**Maximum zone-centre phonon frequency without LO shift among crystals that contain phosphorus**

Search among 16 crystals that contain phosphorus for a maximum zone-centre phonon frequency without LO shift of 494.65 cm⁻¹, within 10.00 cm⁻¹. Each maximum zone-centre phonon frequency without LO shift is calculated separately, with PET-OMAD-S in UPET.

Candidates and their known mean atomic mass:

```
candidate    structure  mean atomic mass (u)
MoP            WC type                  63.5
SrZn2AsP          P4mm                  64.9
Ti2PN             R-3m                  35.2
Ga3BSbP3          Pmm2                  54.3
Al2Ga4Sb3P3       P3m1                  65.9
Mg2ZnAsP          P3m1                  44.0
Al2SbP            P3m1                  51.7
Al4As3P           Amm2                  45.5
Si5Ge7P16           P1                  40.9
Li2CuPS4           I-4                  29.6
In6AsP5             Pm                  76.6
Al3In2As2P3        R3m                  55.3
CuGeP2           I-42d                  49.5
TaNbMoP3           P-6                  77.1
Al2BAsP2          Imm2                  33.6
Cs4HgP2           R-3m                 113.5
```

Among crystals that contain phosphorus, earlier results link the two properties. When the mean atomic mass is higher, the maximum zone-centre phonon frequency without LO shift is mostly lower. The choice follows this. For Al2BAsP2, the first candidate, the calculation gives 687.74 cm⁻¹. Too high. Next comes a crystal with a higher mean atomic mass, In6AsP5 (76.6 u). Result: 328.63 cm⁻¹. From the last two results, a straight line gives a mean atomic mass of about 56.7 u. The candidate Al3In2As2P3, at 55.3 u, is nearest. It gives 435.36 cm⁻¹. The last two results define a straight line. It meets the target near a mean atomic mass of 43.5 u. Closest left: Mg2ZnAsP, at 44.0 u, giving 339.38 cm⁻¹. With Mg2ZnAsP the result got worse, not better. So the mean atomic mass is not the whole story. The search continues. Since the result is too low, the next candidate has a lower mean atomic mass. This is Ti2PN, with 35.2 u. Its result: 547.98 cm⁻¹. Draw a straight line through the last two results. The target falls at a mean atomic mass of roughly 37.4 u. Next: Si5Ge7P16, with 40.9 u. It gives 501.52 cm⁻¹. This is the crystal that was sought.